At which biaxial strain in the (0001) plane does the in-plane stress of Al2PN (R3m) reach -1.44 GPa, within 0.30 GPa? We answer this with PBE+D3(BJ) calculations in CP2K 2026.2. We can only run the calculations at -1.5, -0.75, +0.75 and +1.5 %.

Run one is at +0.75 %. It gives 1.68 GPa.

So far the result is too high. We know that more stretching needs more tensile stress, so the next run uses -0.75 %. It gives -1.63 GPa.

With -1.63 GPa at -0.75 %, the target is met. In total we needed two runs.